# Tuning the band gap of RbBr (rock salt) by pressure

Calculations with PBEsol in Quantum ESPRESSO 7.5 were used to locate the pressure at which the band gap of RbBr (rock salt) came to 4.44 eV, within 0.03 eV. Only the settings 0, 1.5, 3 and 4.5 GPa were available for the calculations.

We started at 3 GPa and obtained 4.60 eV.

The result exceeded the target. Since one run could not indicate the direction, a further run followed at 0 GPa, which gave 4.23 eV.

A straight line through the last two runs reached the target at about 1.7 GPa. The nearest available setting, 1.5 GPa, gave 4.43 eV.

This met the target of 4.44 eV within the tolerance, completing the search after three runs.